The aim is to find which of 8 films with (110) faces has a band gap of 2.353 eV, to within 0.100 eV. The band gap is calculated for one candidate at a time with PBE+D3(BJ) in VASP. The mean nearest-neighbour distance of each candidate is known from earlier calculations and is listed below.

```
candidate     crystal structure                    film  mean nearest-neighbour distance (Å)
AlSb(110)           zinc blende                  19.5 Å                                2.661
MgAu(110)                     –  9 Å, Au at the surface                                2.786
AlN(110)              rock salt                   8.6 Å                                1.944
Mg2AgAu(110)                  –  9 Å, Ag at the surface                                2.817
LiCl(110)             rock salt                  10.7 Å                                2.411
ZnS(110)            zinc blende                  11.4 Å                                2.294
GaAs(110)           zinc blende                   4.0 Å                                2.421
ZnTe(110)           zinc blende                  10.9 Å                                2.610
```

The choice is guided by earlier results for films with (110) faces, in which a larger mean nearest-neighbour distance usually accompanies a smaller band gap. First to be calculated is ZnTe(110), with a band gap of 1.713 eV. The value falls short of the target, so the next candidate should have a smaller mean nearest-neighbour distance. GaAs(110), at 2.421 Å, gives 1.470 eV. With GaAs(110) the value drifted away from the target instead of approaching it. This indicates that the mean nearest-neighbour distance is not the whole story, and the search continues. Since the result is below the target, ZnS(110) is chosen next for its smaller mean nearest-neighbour distance of 2.294 Å. Its result is 2.390 eV. With this the search is complete after three runs: this is the crystal required.